Locating the strain along [0001] under uniaxial stress that yields a desired density for LaCu2 (P6/mmm)

The aim is a density of 7.644 g/cm³ (tolerance 0.004 g/cm³) for LaCu2 (P6/mmm), to be reached by varying the strain along [0001] under uniaxial stress. Calculations use LDA in GPAW. Calculations are available only at 0, +0.8, +1.6 and +2.4 %.

At +1.6 %, the initial calculation yields 7.618 g/cm³. +0.8 % is chosen next because the value is too low and stretching a crystal usually lowers its density. This run gives 7.645 g/cm³. The result is close enough to the target of 7.644 g/cm³, so no further runs are needed. Exactly 7.644 g/cm³ would follow at approximately +0.830 %, by interpolation between runs.